## Searching crystals that contain hafnium for a target density

The question here is which of 10 crystals that contain hafnium has a density of 13.0 g/cm³, to within 0.3 g/cm³. We calculate the density for one candidate at a time with PET-OMAD-S in UPET.

The following table lists the candidates together with their mean atomic mass, known beforehand.

\begin{tabular}{lr}
\hline
candidate & mean atomic mass (u) \\
\hline
HfTiO4 (P2\_1/m) & 48 \\
Hf2Mo (I4/mmm) & 151 \\
HfSi2SnO8 (Cmmm) & 40 \\
HfCo2Si2 (I4/mmm) & 71 \\
Hf2Nb2MoN5 (I4mm) & 71 \\
Hf3CN2 (P2\_1/m) & 96 \\
Hf3MoN2 (Imm2) & 110 \\
HfTi3O8 (Cmmm) & 38 \\
HfTaCN (Pmm2) & 96 \\
HfTiC2 (P4/mmm) & 63 \\
\hline
\end{tabular}

In earlier work on crystals that contain hafnium, the density has generally been higher where the mean atomic mass is higher, so we pick candidates with that in mind.

We start with HfCo2Si2, which gives 9.0 g/cm³. Too low, then, so we look for a higher mean atomic mass and pick Hf3MoN2 (110 u). The result is 12.8 g/cm³. This is the crystal we were looking for, so the search ends here.